## Density of Co2NiPd (P2_1/m) as a function of biaxial strain in the (100) plane

Which biaxial strain in the (100) plane gives Co2NiPd (P2_1/m) a density of 9.613 g/cm³, within 0.020 g/cm³? Runs with PET-OMat-S in UPET 0.3.1 settle it. Runs are possible only at the following settings: -1, 0, +1 and +2 %.

First run: 0 %, result 9.739 g/cm³.

The value so far is too high. Since stretching a crystal usually lowers its density, the next setting is +2 %. It gives 9.493 g/cm³.

A linear estimate from the last two runs puts the target near +1.0 %. The closest setting, +1 %, gives 9.619 g/cm³.

Close enough to the target. Search finished after three runs.